Which of the crystals of space group P3m1 has the volume per atom we want?

Among 8 crystals of space group P3m1, the aim is one with a volume per atom of 30.1 Å³, give or take 0.4 Å³. The volume per atom is calculated with AM05+U in VASP 6.6.1 for one candidate after another. The table below lists the mean atomic mass of each candidate, known beforehand.

```
candidate   mean atomic mass (u)
Zn2Cd2SeS3                  66.3
Mg2Zn2SeS3                  44.3
BaSrMnSnO6                  49.5
Zn2CdS3                     56.6
Zn2CdTe3                   104.3
Zn2Pb2SeS3                  90.0
Zn2CdSe3                    80.0
GaCdCuO3                    48.9
```

Previous results offer a hint for crystals of space group P3m1: where the mean atomic mass is higher, the volume per atom is mostly larger too.

Starting with Zn2CdSe3, the calculation gives 23.9 Å³. Below the target, then. Next in line is Zn2CdTe3, chosen for its higher mean atomic mass of 104.3 u, and it gives 29.9 Å³. This crystal fits, and the search ends here.